For 13 crystals of space group Immm that contain carbon, the aim is to find one with a density of 13.87 g/cm³ (tolerance 0.30 g/cm³). The density was obtained one candidate at a time, using PBE in GPAW.

For each candidate, the mean atomic mass is already available:

```
candidate  mean atomic mass (u)
LiC                         9.5
Zr2TiC3                    44.4
Nb2WCN2                    68.3
NbMo3SiC3                  55.6
Hf2TaC3                    95.7
HfNb2C3                    66.7
HfTa4C5                    96.2
NbV3SiC3                   38.7
Ti2TaC3                    52.1
Ta2NbC3                    81.8
HfTa2C3                    96.1
TaNb2CN2                   67.8
ZrNb2CN2                   52.8
```

Previous results on crystals of space group Immm that contain carbon were used as a guide. For these, a higher mean atomic mass has mostly been accompanied by a higher density.

1. The search begins with Ta2NbC3. Its density comes out as 12.11 g/cm³.
2. To bring the result up, Hf2TaC3 was tried, having a higher mean atomic mass of 95.7 u. It gives 13.13 g/cm³.
3. The value is too low. A candidate with a higher mean atomic mass, HfTa4C5 at 96.2 u, was calculated next and yields 13.94 g/cm³.

This crystal is thus the one that was sought, found after three runs.